Which strain along [11-20] under uniaxial stress brings the band gap of MgTiO3 (R-3) to 3.622 eV within 0.006 eV? Runs with PBEsol in Quantum ESPRESSO answer this. The search is limited to -3, -2, -1 and 0 %. Runs at other settings are not possible.

A first calculation at -3 % returns 3.491 eV. The first run used an end setting and gave a value that was too low. Only settings on one side remain. The next is -1 %, which gives 3.588 eV. A straight line through the last two points gives about -0.3 %. The nearest available setting is 0 %. It yields 3.619 eV. This lies within the tolerance of the target. The search took three runs.